Reaching a target work function in CrAsSe4 (single layer) by varying the biaxial strain in its plane

At which biaxial strain in its plane does the work function of CrAsSe4 (single layer) come to 5.34 eV, within 0.02 eV? This is determined here by calculations with PBEsol, carried out in GPAW 26.7.0. Only the settings -3, -1.5, 0, +1.5 and +3 % were available for the runs.

The search begins at -3 %, with a result of 5.22 eV. The opening run sat at one end of the available settings, and the value it produced was too low. The remaining candidates all lie on one side, so -1.5 % comes next. Its result is 5.34 eV. That value is close enough to the target of 5.34 eV, and no further runs are needed.